Calculations with PBEsol in VASP 6.6.1 were used to determine at which shear strain between [100] and [001] the mean nearest-neighbour distance of Ti2CoCu (P4/mmm) comes to 2.52 Å, within 0.01 Å. Runs are available at 0, +2.25, +4.5 and +6.75 % and at no other settings, which means the setting in question can only be one of these.

At 0 %, the first value obtained is 2.57 Å.

The first run sat at one end of the available settings, and its value came out too high. That left settings on one side only, so the search moved to +4.5 %, which gave 2.52 Å. Since the value is within the tolerance, the search ends at this run, having used two runs in total.